We want the electron affinity of Cu2WS4 (single layer) to come to 4.107 eV, give or take 0.005 eV, and we look for the strain along the line at right angles to a shortest lattice vector under uniaxial stress that does this. Each run is a PBEsol calculation in GPAW 26.7.0. Only 0, +1, +2 and +4 % can be chosen as settings for a run.

At 0 %, the starting point, the result is 4.096 eV.

With the first run at one end of the range giving too low a value, the search can only continue toward the other end. The next step is +1 %, which yields 4.120 eV.

No available setting meets the target. The neighbouring settings 0 % and +1 % bracket 4.107 eV, yet neither result is within the tolerance. We keep 0 % as the closest, with 4.096 eV, and note that a straight line between the two results crosses 4.107 eV at about +0.5 %.